The task: find the biaxial strain in its plane at which NbSe2 (single layer) has a mean nearest-neighbour distance of 2.636 Å, within 0.001 Å. We calculate with PBE in CP2K. Here the calculation accepts only a few settings, namely 0, +0.5, +1 and +2 %.

We start with 0 % and obtain 2.627 Å. The value so far is too low. Since stretching a crystal usually moves its atoms apart, we move to +0.5 %, which gives 2.631 Å. A linear estimate from the last two runs points to about +1.13 %. We run at +1 %, the closest setting we have, and get 2.636 Å. That value lies close enough to the target, 2.636 Å, and we stop after three runs.